Which of 12 crystals that contain antimony has a volume per atom of 32.0 Å³ within 0.7 Å³? To answer this, candidates were calculated one after another using PET-OMat-S as implemented in UPET. The table below lists the candidates together with their mean atomic mass, which is known in advance.

```
candidate    structure  mean atomic mass (u)
Al2Ga2SbAs3       Cmm2                  67.5
Ga2InSbAs2       I-4m2                  87.6
Al2GaBSbAs5        R3m                  63.1
K2BiSbTe4         C2/m                 114.9
Li2AgSb           Cmcm                  60.9
Al2In5Sb2N5        R3m                  67.3
SbAs3Te5Se          Cm                 106.3
AgSbSe2           R-3m                  96.9
Ni2CuSb        Heusler                  75.7
Al3InSb3As         R3m                  79.5
AlIn2Sb3            Cm                 103.7
GaBSbN             R3m                  54.1
```

The choice of the next candidate draws on earlier results for crystals that contain antimony, in which a higher mean atomic mass was mostly accompanied by a larger volume per atom.

We began with AgSbSe2, obtaining a volume per atom of 24.2 Å³. The value lies below the target. The next candidate, SbAs3Te5Se, has a higher mean atomic mass of 106.3 u and yields 31.7 Å³. Its value matches the target of 32.0 Å³ within the tolerance, so this is the crystal being looked for.